We look for the pressure at which GaN (wurtzite) has a band gap of 3.44 eV, within 0.02 eV, using TASK calculations in GPAW. All structures were taken after a relaxation with PBEsol. Calculations are available only at the following settings: 0, 4, 8 and 12 GPa.

Starting at 0 GPa, the run gives 3.14 eV. The opening run took the outermost setting and fell short of the target. This leaves a single direction open. Moving to 8 GPa gives 3.44 eV. With this value inside the tolerance, no further runs are needed.